Identifying a crystal with a set effective electron mass among crystals of four elements

Which of 9 crystals of four elements has an effective electron mass of 0.425 mₑ, within 0.020 mₑ? We calculate effective electron mass for one candidate at a time, at the PBEsol level with Quantum ESPRESSO 7.5. From earlier calculations, the minimum direct gap of every candidate is already known and is given in the following table.

\begin{tabular}{lrr}
\hline
candidate & structure & minimum direct gap (eV) \\
\hline
BaCdAsF & P4/nmm & 0.9 \\
TiGe2SnO8 & Cmmm & 2.0 \\
AlGaAg2S4 & I-4 & 1.4 \\
ZrTiGe2O6 & I4mm & 2.6 \\
AlBPN & P3m1 & 1.3 \\
KBa2BrO6 & Fm-3m & 1.5 \\
K2TaNbO6 & Fm-3m & 1.8 \\
YScAl2O6 & Fm-3m & 1.8 \\
BaHfAl2O6 & R32 & 3.3 \\
\hline
\end{tabular}

The choice of candidates relies on a trend from earlier results for crystals of four elements: a larger minimum direct gap mostly goes with a larger effective electron mass.

We begin with YScAl2O6, obtaining 0.631 mₑ. A smaller minimum direct gap is needed, and AlBPN (1.3 eV) is calculated next, returning 0.419 mₑ. Matching the target of 0.425 mₑ, this crystal is the one sought, found after two runs.